# A wanted gap between filled and empty levels among cerium-doped crystals

We calculate the gap between filled and empty levels of 8 cerium-doped crystals one after another, with PBEsol in GPAW 26.7.0, until one lands within 0.060 eV of 1.322 eV.

Earlier calculations give the distance to the site's neighbours of each candidate:

<table>
<tr><th>candidate</th><th>crystal structure</th><th>defect</th><th>mean distance to neighbours (Å)</th></tr>
<tr><td>SiGe5N8</td><td>Pm</td><td>Ce-doped, cell of 28 atoms</td><td>2.1433</td></tr>
<tr><td>Ge3As4</td><td>I-43d</td><td>Ce-doped, cell of 28 atoms</td><td>2.8495</td></tr>
<tr><td>Si3Ge3N8</td><td>Pm</td><td>Ce-doped, cell of 28 atoms</td><td>2.1384</td></tr>
<tr><td>La2O3</td><td>P-3m1</td><td>Ce-doped, cell of 30 atoms</td><td>2.4700</td></tr>
<tr><td>Si2GeN4</td><td>P2_1/m</td><td>Ce-doped, cell of 28 atoms</td><td>2.1088</td></tr>
<tr><td>SiGeSnN4</td><td>I2_12_12_1</td><td>Ce-doped, cell of 28 atoms</td><td>2.2137</td></tr>
<tr><td>Si3N4</td><td>P31c</td><td>Ce-doped, cell of 28 atoms</td><td>2.1631</td></tr>
<tr><td>CaF2</td><td>fluorite</td><td>Ce-doped, cell of 24 atoms</td><td>2.4379</td></tr>
</table>

Earlier results on cerium-doped crystals guide the selection. Where the distance to the site's neighbours is larger, the gap between filled and empty levels is mostly smaller. We start with Ce-doped CaF2. Its gap between filled and empty levels comes out as 0.000 eV. The value is too low. Next comes Ce-doped Si2GeN4, with a smaller distance to the site's neighbours of 2.1088 Å, and it gives 1.539 eV. A linear estimate points to a distance to the site's neighbours of roughly 2.1552 Å. The closest remaining candidate is Ce-doped Si3N4, with 2.1631 Å. It yields 1.455 eV. The linear estimate from the last two results is a distance to the site's neighbours of about 2.2491 Å. The nearest remaining candidate is Ce-doped SiGeSnN4, at 2.2137 Å, which gives 1.291 eV. This is the crystal sought. The search takes four runs in all.